### Searching crystals that contain mercury for a given density

The target is a density of 5.24 g/cm³, with a tolerance of 0.06 g/cm³, among 11 crystals that contain mercury. Each candidate is calculated separately with HSE06 in VASP.

For each candidate the mean atomic mass is already available, as listed here.

| candidate | mean atomic mass (u) |
|---|---|
| Cd5HgSe6 (P31m) | 103.04 |
| Cu2HgSnSe3S (Cm) | 89.42 |
| Mg4ZnHgAs4 (P3m1) | 66.29 |
| ZnHgSeS (P3m1) | 94.25 |
| AlCuHg2Se4 (I-4) | 100.95 |
| GaAgHg2SeS3 (Cm) | 94.24 |
| GaAgHg2Se3S (Cm) | 105.97 |
| Mg3Hg2Se5 (I-4m2) | 86.90 |
| Hg3Se2S (P3m1) | 131.96 |
| MgHgSn2As4 (I-4) | 95.25 |
| Ag2HgSiTe3Se (Cm) | 113.27 |

The choice follows a trend seen in earlier results for crystals that contain mercury: those with a higher mean atomic mass mostly have a higher density as well.

1. The search begins with MgHgSn2As4, which gives 5.66 g/cm³.
2. The last result lies above the target. Going to a lower mean atomic mass, the choice is Cu2HgSnSe3S with 89.42 u, giving 6.18 g/cm³.
3. Cu2HgSnSe3S broke the rule of thumb and moved the result away from the target, so more than the mean atomic mass is involved. The search continues. To bring the value down, the next candidate has a lower mean atomic mass: Mg4ZnHgAs4 (66.29 u). The result is 5.27 g/cm³.

That matches the target within the tolerance, so the search stops with this crystal.